# Search for a target ionisation energy among films with (11-20) faces

I go through 15 films with (11-20) faces one by one, calculating the ionisation energy with vdW-DF-C09 in SIESTA 5.4.2, until one is within 0.070 eV of 4.788 eV. I did not relax the structures with the method used for these numbers. They were relaxed with PBEsol first. Earlier calculations give the following band gap for the candidates:

```
candidate,crystal structure,film,band gap (eV)
Mg3ZnO4(11-20),R-3m,6.0 Å,1.5
MgGeN2(11-20),P3m1,9.6 Å,0.8
CdPbSeS(11-20),R3m,6.1 Å,2.1
NaSnN(11-20),P6_3mc,8.3 Å,0.6
ScAlO3(11-20),R3c,5.1 Å,3.7
MgZn3O4(11-20),P3m1,6.5 Å,2.0
ScAlN2(11-20),P3m1,5.0 Å,1.8
GaAs(11-20),wurtzite,4.0 Å,1.8
MgZn4Se4S(11-20),R3m,8.0 Å,2.4
Ga3SbP2(11-20),P3m1,8.0 Å,0.9
GaInSbN(11-20),R3m,3.9 Å,1.6
InBAsP(11-20),P3m1,7.4 Å,0.8
Pb5Te2Se2S(11-20),R3m,4.4 Å,1.4
AlGa3AsP3(11-20),R3m,9.7 Å,0.9
ZnSiBiAs(11-20),R3m,4.2 Å,0.8
```

My choice follows earlier results for films with (11-20) faces, in which a larger band gap mostly came with a higher ionisation energy. I start with NaSnN(11-20): 3.232 eV. Too low. I switch to a larger band gap, choosing CdPbSeS(11-20) at 2.1 eV: 5.239 eV. That is above the target. I move to a smaller band gap and take GaInSbN(11-20) (1.6 eV), which gives 4.991 eV. Drawing a straight line through the last two points, I expect the target near a band gap of 1.2 eV. I take Pb5Te2Se2S(11-20) (1.4 eV) and get 4.814 eV. It matches 4.788 eV within the tolerance, so this is the crystal I wanted.